### Control of the strain normal to the plane of CoNi3Pt2Si6 (P4mm) by way of the biaxial strain in the (001) plane

This search looks for the biaxial strain in the (001) plane at which the strain normal to the plane of CoNi3Pt2Si6 (P4mm) equals 0.73 %, with a tolerance of 0.07 %. The calculations are done with PBEsol in VASP. No setting other than -1, -0.5, +0.5 and +1 % is available for a run.

At +0.5 %, the starting point, the result is -0.31 %. So far the result is too low. It is known that a crystal that is stretched in a plane usually gets thinner across it. The search therefore moves to -1 %, which gives 0.76 %. This meets the tolerance. The search is complete.